Strain along [0001] under uniaxial stress needed for a chosen band gap in Zn2GeSnO6 (R3)

We look for the strain along [0001] under uniaxial stress at which Zn2GeSnO6 (R3) has a band gap of 1.28 eV. A deviation of up to 0.01 eV is accepted. Each run is a PBEsol calculation with VASP. Only the settings -1.5, 0, +1.5 and +3 % are available for runs.

Starting point: 0 %. This gives 1.38 eV. We are above the target. With one point the direction is unclear, so the next run is at +3 %. It yields 1.17 eV. A straight line through the last two runs reaches the target at about +1.4 %. The nearest available setting is +1.5 %, which gives 1.28 eV. That is within the tolerance of the target. The search ends here.

Below is a record of each run. The first row is the first run made.

```
strain (%),band gap (eV)
0,1.38
3,1.17
1.5,1.28
```